This search asks which of 14 crystals of four elements reaches a band gap of 2.2 eV, within 0.1 eV. We use HSE06@PBE in GPAW and calculate one candidate at a time. Keep in mind that a different method, r2SCAN, was used to relax the crystal structures before these calculations were done.

The table below gives the known mean atomic mass of each candidate.

| candidate | structure | mean atomic mass (u) |
|---|---|---|
| Al5GaSb4As2 | Pm | 70 |
| RbHf2GaO6 | P4/mmm | 61 |
| Zn3Be2HgS6 | P3m1 | 51 |
| AlIn2SbP2 | Imm2 | 73 |
| Zn4TeSeS2 | P3m1 | 67 |
| Ga3InSbP3 | Cm | 67 |
| NaAgGeS3 | P2_1 | 50 |
| MgAl2SnO6 | R32 | 29 |
| SnPb2Te2Se | Cm | 145 |
| ZrHfSn2O6 | Pmm2 | 60 |
| RbSn2Sb3O12 | R-3 | 49 |
| SrZr2PbO6 | P4/mmm | 57 |
| SrAl2SnO6 | I-42m | 36 |
| GaInHgTe4 | I-4 | 128 |

To choose among the candidates, we relied on a trend seen in earlier results for crystals of four elements: a higher mean atomic mass mostly goes with a smaller band gap.

1. First we calculate GaInHgTe4, which gives 1.1 eV.
2. That lies below the target, so we move to AlIn2SbP2, which has a lower mean atomic mass of 73 u. The calculation gives 1.3 eV.
3. This is too low, so we next take a crystal with a lower mean atomic mass: NaAgGeS3, whose mean atomic mass is 50 u. It gives 2.6 eV.
4. If the result changes linearly with the mean atomic mass through the last two points, the target lies at about 57 u. We therefore take SrZr2PbO6, whose mean atomic mass of 57 u is the closest left, and get 4.5 eV.
5. With SrZr2PbO6, the value went the wrong way, contrary to what the rule of thumb suggests. Evidently the mean atomic mass alone does not decide the outcome. We carry on. We need to bring the value down, so the next crystal should have a higher mean atomic mass. We pick Al5GaSb4As2 (70 u) and get 1.5 eV.
6. That is too low. The next candidate should have a lower mean atomic mass, so we choose ZrHfSn2O6, with 60 u, and obtain 2.2 eV.

With this result the crystal meets the requirement, and the search stops.